Which of the 13 crystals that contain magnesium has a formation energy within 0.0300 eV/atom of −0.8837 eV/atom? I calculated the candidates in turn with MS2, using VASP.

From earlier calculations, the mean nearest-neighbour distance is already available for all candidates:

```
candidate    structure  mean nearest-neighbour distance (Å)
MgMnTeSe          Pmm2                                2.590
MgCdHg2SeS3         Pm                                2.521
NaNdMgHg         F-43m                                3.261
SrMg2N2          P-3m1                                2.274
Li2MgSn        Heusler                                2.870
MgPbSe2         P6_3mc                                2.662
MgHgSe2         P6_3mc                                2.601
MgHgSe2          P-4m2                                2.595
CaMg2N2          P-3m1                                2.209
Mg3PtTe2Se2       Pmmm                                2.738
Li2MgPb        Heusler                                2.929
MgGeN2            P3m1                                1.887
Mg2AlTl          F-43m                                3.060
```

For crystals that contain magnesium, previous results indicate that the mean nearest-neighbour distance and the formation energy tend to rise together: where the mean nearest-neighbour distance is larger, the formation energy is mostly higher as well. This informs the order of candidates.

1. For the first candidate, MgHgSe2 (P-4m2), the formation energy comes out as −0.7603 eV/atom.
2. That is too high, so the next candidate should have a smaller mean nearest-neighbour distance: MgMnTeSe, at 2.590 Å. It gave −0.7886 eV/atom.
3. Since the result is above the target, I chose a crystal with a smaller mean nearest-neighbour distance, namely MgCdHg2SeS3 (2.521 Å), which gave −0.5774 eV/atom.
4. This result for MgCdHg2SeS3 runs against the expected trend, so the mean nearest-neighbour distance cannot be relied on entirely. Since the result is above the target, I chose a crystal with a smaller mean nearest-neighbour distance, namely CaMg2N2 (2.209 Å), which gave −0.8822 eV/atom.

With this result, the crystal sought has been found, after four runs.